Density of TaW3Se8 (P-6m2) as a function of biaxial strain in the (0001) plane

We look for the biaxial strain in the (0001) plane at which TaW3Se8 (P-6m2) has a density of 8.741 g/cm³. A deviation of up to 0.020 g/cm³ is accepted. Each run is an r2SCAN+rVV10 calculation with VASP 6.6.1. Runs can be done at -1.6, -0.8, 0, +0.8 and +1.6 % and nowhere else. Any answer has to come from one of these settings.

The first run, at 0 %, gives 8.930 g/cm³. The last result is too high. The relevant physics is that stretching a crystal usually lowers its density. +0.8 % lies on the side this suggests. Its result is 8.809 g/cm³. A straight line through the last two runs reaches the target at about +1.25 %. The nearest available setting is +1.6 %, which gives 8.699 g/cm³. None of the available settings hits the target of 8.741 g/cm³. It sits between the results for the adjacent settings +0.8 % and +1.6 %. Both are outside the tolerance. Of the two, +1.6 % is closer, with 8.699 g/cm³. Linear interpolation reaches the target at about +1.29 %.